To determine at which strain along [11-20] under uniaxial stress the volume per atom of Si (P6_3/mmc) comes to 20.12 Å³ (within 0.01 Å³), we performed a series of PET-OMAD-S calculations with UPET 0.3.1. Runs can be carried out only at 0, +0.8, +1.6 and +2.4 %, with no intermediate settings.

At 0 %, the initial run returns 20.03 Å³. It is known that stretching a crystal usually gives it more volume. As the value reached so far is too low, the search moves to the side this points to, where +1.6 % gives 20.19 Å³. From a straight line through the last two points, the target should lie at roughly +0.90 %. The run at +0.8 %, the nearest setting available, yields 20.11 Å³. With this result inside the tolerance, the search stops, having taken three runs in total.